**Screening crystals that contain cadmium for a chosen value of formation energy**

The question is which of 12 crystals that contain cadmium reaches a formation energy of -0.821 eV/atom within 0.070 eV/atom. Each candidate gets its own WC calculation in SIESTA 5.4.2. Below is the mean nearest-neighbour distance of each candidate, taken from earlier calculations.

| candidate | structure | mean nearest-neighbour distance (Å) |
|---|---|---|
| K2ZnCdAs2 | P-6m2 | 2.8687 |
| Mg2ZnCdSe4 | P-42m | 2.5343 |
| Cd2PbS3 | Cmmm | 2.6303 |
| Mg2ZnCdO4 | R3m | 2.1561 |
| MgZn2CdO4 | I-42m | 2.0062 |
| Mg3Cd3Se5S | P3m1 | 2.5650 |
| Ta2Cd2O7 | Fd-3m | 2.0438 |
| MgZnCdSe3 | P3m1 | 2.5365 |
| ZnCdTeSe | P3m1 | 2.5572 |
| ZnCdSn2O6 | R3 | 2.0787 |
| Zn2Cd3Te5 | R3m | 2.7273 |
| Mg3ZnCd2Te6 | Cm | 2.7404 |

I rely on a trend seen in earlier results for crystals that contain cadmium: those with a larger mean nearest-neighbour distance mostly have a higher formation energy.

My first calculation is for ZnCdSn2O6. The result is -1.625 eV/atom. To bring the value up I go to a larger mean nearest-neighbour distance: MgZnCdSe3 at 2.5365 Å gives -0.791 eV/atom. So this is the one, found after two runs.